## Searching crystals of three elements for a chosen longitudinal speed of sound

Out of 11 crystals of three elements, which one comes to a longitudinal speed of sound of 5.7 km/s, within 0.1 km/s? We check the candidates one after another with PBE in SIESTA. The volume per atom of every candidate is known from previous calculations. Here they are:

\begin{tabular}{lrr}
\hline
candidate & structure & volume per atom (Å³) \\
\hline
Al2GaAs3 & I-4m2 & 24.066 \\
ZnHgS2 & P3m1 & 23.908 \\
Cd3HgS4 & P-43m & 25.816 \\
GaAuSe2 & R3m & 27.074 \\
NbAlRu2 & Heusler & 14.872 \\
NaZnP & P4/nmm & 18.956 \\
Ti2PI & P-6m2 & 19.309 \\
K2MgO2 & Immm & 18.860 \\
Al4PN3 & P-43m & 12.970 \\
TiTaAl2 & Pmmm & 16.531 \\
LiInSe2 & R-3m & 22.421 \\
\hline
\end{tabular}

For crystals of three elements, earlier results show that volume per atom and longitudinal speed of sound tend to move in opposite directions: a larger volume per atom mostly means a lower longitudinal speed of sound. We use this to pick the next candidate. LiInSe2 goes first, and its longitudinal speed of sound comes out at 3.9 km/s. The value lies below the target. A crystal with a smaller volume per atom should help, so TiTaAl2 (16.531 Å³) is next, giving 5.7 km/s. That matches the target of 5.7 km/s, so this crystal is the one the search was after.